## Which biaxial strain in the (10-10) plane gives NiAs (NiAs type) the required maximum zone-centre phonon frequency without LO shift

The task is to find the biaxial strain in the (10-10) plane at which the maximum zone-centre phonon frequency without LO shift of NiAs (NiAs type) reaches 283 cm⁻¹, within 2 cm⁻¹. PBEsol calculations in VASP 6.6.1 provide the answer. The setup permits calculations at -1, 0, +1 and +2 % and at no other settings.

We start at 0 % and obtain 298 cm⁻¹.

That lies above the target. One run cannot show which way to move, so the next run goes to +1 % and gives 284 cm⁻¹.

This lies within the tolerance around the target of 283 cm⁻¹, so the search stops after two runs.